### Tuning the volume per atom of Mn2ZnAl4Ni (Pmmm) by biaxial strain in the (001) plane

Task: find the biaxial strain in the (001) plane at which Mn2ZnAl4Ni (Pmmm) has a volume per atom of 13.11 Å³ (tolerance 0.01 Å³). Calculations are run with PBE in VASP. No settings other than -4.5, -3, -1.5 and 0 % can be run.

A first run at -3 % gives 13.21 Å³.
The value so far is too high. Since stretching a crystal usually gives it more volume, the next setting was taken on the side this indicates: -4.5 %, which gave 13.11 Å³.
The result lies within the tolerance of the target, so the search was ended after two runs.